### Finding a crystal with a target formation energy among crystals that contain phosphorus

The aim was to find, among 13 crystals that contain phosphorus, a crystal whose formation energy is -0.389 eV/atom to within 0.070 eV/atom. Each candidate was calculated separately using PBEsol in Quantum ESPRESSO. The volume per atom of each candidate is known from earlier calculations and is listed below.

| candidate | structure | volume per atom (Å³) |
|---|---|---|
| Ga2In2SbAsP2 | P3m1 | 25.39 |
| In3P2N | Pm | 21.63 |
| HfMoP | P-62m | 15.30 |
| Cd3P2 | P4_2/nmc | 23.24 |
| AlIn4SbAs2P2 | C2 | 26.86 |
| AlIn4BP6 | P3m1 | 22.19 |
| LiAlPBr | P6_3mc | 23.91 |
| Li2SbPO6 | R-3 | 8.84 |
| AlGa6As4P3 | R3m | 21.58 |
| Ga2InAs2P | I-4m2 | 23.51 |
| Sr2Ti2P2OF2 | I4/mmm | 16.54 |
| In5BP6 | Cm | 22.47 |
| AlGa2As2P | I-4m2 | 21.86 |

As a guide, earlier results for crystals that contain phosphorus suggest that a larger volume per atom usually goes with a higher formation energy, and candidates are chosen on that basis.

For the first candidate, Ga2In2SbAsP2, the formation energy comes out as -0.150 eV/atom. That is too high, so the next candidate should have a smaller volume per atom: LiAlPBr, at 23.91 Å³. It gave -0.217 eV/atom. Draw a straight line through the last two points. It reaches the target at a volume per atom of roughly 20.11 Å³. AlGa6As4P3, at 21.58 Å³, is the closest match left. It gives -0.359 eV/atom. That matches the target of -0.389 eV/atom, so this crystal is the one looked for.